**How the biaxial strain in the (001) plane sets the volume per atom of HfO2 (Pca2_1)**

The question is simple: for which biaxial strain in the (001) plane does the volume per atom of HfO2 (Pca2_1) come to 11.042 Å³, within a margin of 0.040 Å³? Calculations with RPBE in VASP 6.6.1 supply the answer. Only certain settings are open to the calculations here, namely -3.6, -2.4, -1.2 and 0 %.

The opening run is made at 0 % and returns 11.523 Å³. Because stretching a crystal usually gives it more volume, a value that is too high points towards -2.4 %. Running that setting yields 11.128 Å³. The last step went the right way but not far enough, so the next run is at -3.6 %, further on. It gives 10.945 Å³. No setting meets the target of 11.042 Å³. It lies between the values for the adjacent settings -3.6 % and -2.4 %, and both fall outside the tolerance. -2.4 % comes closest, with 11.128 Å³. A simple linear interpolation puts the crossing point at around -3.0 %.